The aim is to find the strain along [110] under uniaxial stress that brings the volume per atom of SiC (zinc blende) to 10.39 Å³, with a tolerance of 0.02 Å³. Runs were done with PET-MAD-S 1.6 in UPET. Calculations can be carried out at 0, +1, +2 and +3 % only.

At 0 %, a value of 10.34 Å³ is obtained.

The value so far is too low. Since stretching a crystal usually gives it more volume, the next run uses +1 %, which gives 10.42 Å³.

The search ends without a match. The settings 0 % and +1 % are neighbours and bracket the target of 10.39 Å³, yet both results lie outside the tolerance. +1 % comes closest, giving 10.42 Å³, and linear interpolation places the target at about +0.6 %.